This problem asks for the share of S replaced by Se that brings the lattice parameter a of HfS2 (single layer) to 3.610 Å, within 0.006 Å. Each run is a PBEsol calculation in CP2K. Calculations can be carried out only at the following settings: 0, 12.5, 62.5, 75 and 100 %.

At 0 %, the first calculation yields 3.593 Å. The first run, at the extreme setting, gave a value that was too low, which leaves only one direction open. The run at 12.5 % comes next and yields 3.607 Å. This is within the tolerance, and the search ends here.